## Finding the pressure that gives Ba2SrO3 (Cmcm) a set electronic permittivity

The aim is to find the pressure that gives Ba2SrO3 (Cmcm) an electronic permittivity of 4.573, to within 0.006. We run calculations with PBEsol in the unnamed code to find it. The runs are limited to 0, 1.5, 3, 4.5 and 6 GPa.

At 0 GPa, the first run gives 4.493.

The search started at one end of the range, and the result was too low. That leaves only the settings on one side. I chose 1.5 GPa for the next run. The result was 4.525.

The direction was right, but the step was too small. A run at 3 GPa, further along, gives 4.557.

The result moved toward the target but fell short. We take a further step, to 6 GPa, and get 4.620.

The results at 3 GPa and 6 GPa are on either side of the target. We try 4.5 GPa, which lies between them. This gives 4.588.

The settings 3 GPa and 4.5 GPa are neighbours. The target of 4.573 lies between their results. Neither result is within the tolerance. The closest one is 4.5 GPa, with 4.588. A straight line between the two results reaches the target at about 3.8 GPa.